For Si2Ge (Imma), the pressure is changed until the volume per atom comes to 20.6 Å³, within 0.1 Å³. Method: PET-OMat-S. Program: UPET. Runs are available only at 0, 1.5, 3, 4.5 and 6 GPa.

The search starts at 6 GPa. The result is 20.0 Å³. Current value: too low. It is known that pressure lowers the volume per atom. That points to 4.5 GPa, which gives 20.3 Å³. A straight line through the two latest runs meets the target at about 3.0 GPa. At 3 GPa, the nearest setting, the run gives 20.6 Å³. This is within the tolerance. The search ends.